## Selecting one of the films with (0001) faces by its ionisation energy

Among 13 films with (0001) faces, I looked for one with an ionisation energy of 8.878 eV within 0.200 eV, calculating the ionisation energy with PBE in CP2K for one candidate at a time.

The following table gives the previously calculated band gap for each candidate.

\begin{tabular}{lrrr}
\hline
candidate & crystal structure & film & band gap (eV) \\
\hline
Sc2O3(0001) & R-3c & 9.6 Å & 4.2 \\
InCu3O2(0001) & R-3m & 9.8 Å & 0.2 \\
LiTaO3(0001) & R-3 & 4.8 Å & 4.5 \\
Li3Bi(0001) & P6\_3/mmc & 8.5 Å & 1.0 \\
LaCl3(0001) & P6\_3/m & 8.7 Å & 4.5 \\
LuF3(0001) & P-3c1 & 6.8 Å & 6.6 \\
In2Rh4S9(0001) & – & 8 Å, In at the surface & 1.0 \\
Al2GaBiO6(0001) & – & 9 Å, Bi at the surface & 3.7 \\
SnO2(0001) & P3\_121 & 12.8 Å & 1.4 \\
Rh2O3(0001) & R-3c & 9.4 Å & 0.4 \\
AlN(0001) & P6\_3/mmc & 18.8 Å & 3.4 \\
MgTiO3(0001) & R-3 & 18.7 Å & 2.5 \\
Na3P(0001) & P6\_3/mmc & 4.4 Å & 0.5 \\
\hline
\end{tabular}

Among films with (0001) faces, a larger band gap has in earlier calculations mostly gone together with a higher ionisation energy, and I relied on this to choose the next candidate.

The search opened with Sc2O3(0001), which yielded 8.206 eV. With the result too low, I selected LiTaO3(0001), which has a larger band gap of 4.5 eV. It yielded 6.710 eV. With LiTaO3(0001), the value went the wrong way, despite the rule of thumb. I conclude that the band gap is not all that counts, and I continued with the remaining candidates. With the result too low, I selected LuF3(0001), which has a larger band gap of 6.6 eV. It yielded 8.862 eV. With this result inside the tolerance, I identified this crystal as the one sought.